Which of the crystals that contain molybdenum has the wanted longitudinal speed of sound

Here the question is which of 14 crystals that contain molybdenum gives a longitudinal speed of sound of 5.38 km/s. A deviation of 0.20 km/s is allowed. The longitudinal speed of sound is calculated candidate by candidate, using PBEsol in SIESTA.

For each candidate, the mean atomic mass is known in advance. It is shown below.

```
candidate  structure  mean atomic mass (u)
AlOs2Mo      Heusler                   126
VMoC2         P4/mmm                    43
TaMo3C4        Pm-3m                    65
HfCrMo2         P2/m                   106
TaMo            Cmmm                   138
MoO3            Cmcm                    36
NbMo       CsCl type                    94
ZrMoN2        P4/mmm                    54
MoO3          P4/nmm                    36
Hf3MoC4        Pm-3m                    85
TiMoN2         P-6m2                    43
TaW2Mo          Pmmm                   161
HfMoN2         P-6m2                    76
Re3MoO12       Im-3m                    53
```

The choice is guided by earlier results. In crystals that contain molybdenum, the mean atomic mass and the longitudinal speed of sound mostly move in opposite directions. A higher mean atomic mass points to a lower longitudinal speed of sound. Start with VMoC2. The calculation gives 9.18 km/s. This lies above the target. A higher mean atomic mass should help. TaW2Mo is taken next, with a mean atomic mass of 161 u. The result is 5.29 km/s. The search ends here. This crystal is the one sought.